Calculations with LDA, performed in VASP, are used to locate the biaxial strain in the (001) plane at which MoSiGe (I4mm) has a volume per atom of 13.2 Å³, within 0.1 Å³. Calculations are available only at the following settings: -3, -1.5, 0, +1.5 and +3 %.

Starting at +3 % gives a value of 14.5 Å³. It is well established that stretching a crystal usually gives it more volume. As the current result was too high, the setting 0 % was the sensible next choice, and it returned 13.9 Å³.

A linear estimate from the two most recent results points to roughly -3.5 %. The closest setting that can be used is -3 %, and it yields 13.2 Å³. With this result inside the tolerance, the search is complete after three runs.

The table below lists every run described above, in the order in which the runs were carried out.

| strain (%) | volume per atom (Å³) |
|---|---|
| 3 | 14.5 |
| 0 | 13.9 |
| -3 | 13.2 |